# Finding the biaxial strain in the (100) plane at which RhRu2 (Cmcm) reaches a target density

We want the biaxial strain in the (100) plane at which RhRu2 (Cmcm) has a density of 12.726 g/cm³. A tolerance of 0.020 g/cm³ is allowed. The runs use r2SCAN in VASP. The setting is limited to a fixed set. It can take -3, -2, -1 and 0 %, and nothing in between.

We start at 0 %. The result is 12.418 g/cm³. We try -1 % next, because the value is too low and stretching a crystal usually lowers its density. The run gives 12.582 g/cm³. From the last two runs, a linear estimate gives about -1.9 %. The closest setting we can use is -2 %. This gives 12.739 g/cm³. Close enough. The search stops after three runs.